PBEsol calculations with VASP 6.6.1 locate the biaxial strain in the (0001) plane giving MgAl2C2 (P-3m1) a mean nearest-neighbour distance of 2.0805 Å (tolerance 0.0030 Å). Calculations are available only at -1.2, 0, +1.2 and +2.4 %.

Starting at 0 % gives 2.1016 Å.

Because stretching a crystal usually moves its atoms apart, a value that is too high points to −1.2 %. It gives 2.0814 Å. This meets the target of 2.0805 Å within tolerance, ending the search after two runs.